At what strain along [0001] under uniaxial stress does the density of Ta2NbN3 (P-62m) reach 12.086 g/cm³, within 0.010 g/cm³? To be settled by PBEsol calculations in VASP 6.6.1. The available settings are 0, +1, +2 and +3 %. No runs are possible between or beyond them.

Starting at 0 % gives 12.224 g/cm³.

The result is too high, and stretching a crystal usually lowers its density. Moved to +1 % accordingly, which gives 12.154 g/cm³.

A straight line through the last two runs reaches the target at about +2.0 %. Nearest available setting is +2 %, which gives 12.086 g/cm³.

That meets the target of 12.086 g/cm³ within tolerance. No further runs needed.